We search for the biaxial strain in the (0001) plane that brings the band gap of CdZnS2 (P3m1) to 1.295 eV ± 0.002 eV. All runs use PBEsol in GPAW. Runs are possible only at -2, -1, 0, +1 and +2 %.

A first calculation at 0 % yields 1.265 eV.

This is too low. One run does not show which way to go, so a second run is made at -2 %. It gives 1.181 eV.

A linear estimate from the last two runs puts the target near +0.7 %. We run at +1 %, the closest setting, and get 1.288 eV.

The direction was right, the step too short. We continue to +2 % and get 1.299 eV.

The results for +1 % and +2 % lie on either side of 1.295 eV. The two settings are neighbours, and both results miss the tolerance. +2 % is the closest, with 1.299 eV. A straight line between the results reaches the target at roughly +1.6 %.

The full list of runs is given below, in run order.

```
strain (%)  band gap (eV)
0                   1.265
-2                  1.181
1                   1.288
2                   1.299
```